The aim here is to find the pressure at which the lattice parameter c of Sr2RhO4 (I4/mmm) reaches 12.6392 Å within 0.0100 Å, using PBE calculations in VASP. Runs are available at 0, 3, 6 and 9 GPa and at no other settings, which means the setting in question can only be one of these.

At 0 GPa, the first value obtained is 12.7503 Å. It is known that pressure usually shortens the lattice parameters. With the current value too high, this pointed the search toward 6 GPa, and the run there gave 12.5514 Å. From a straight line through the last two runs, the target should be reached at about 3.4 GPa. The next run is therefore made at 3 GPa, the nearest setting available, and gives 12.6454 Å. This satisfies the tolerance, and the search is complete.